**Tuning the band gap of Ta2O5 (C2/c) through the strain along [100] under uniaxial stress**

To find the strain along [100] under uniaxial stress that gives Ta2O5 (C2/c) a band gap of 2.96 eV (within 0.01 eV), I ran VASP with LDA at several settings. All crystal structures come from an earlier relaxation with HSE06. The calculations can only be done at 0, +0.75, +1.5 and +2.25 %, so those are the values to pick from.

The first run, at 0 %, gave 3.07 eV. My first run was at an end of the range. The value came out too high. That leaves settings on one side only, so I moved to +0.75 %. It gives 3.02 eV. A straight line through the last two runs reaches the target at about +1.65 %. The nearest available setting is +1.5 %. It gave 2.96 eV. This lies within the tolerance of the target. The search took three runs.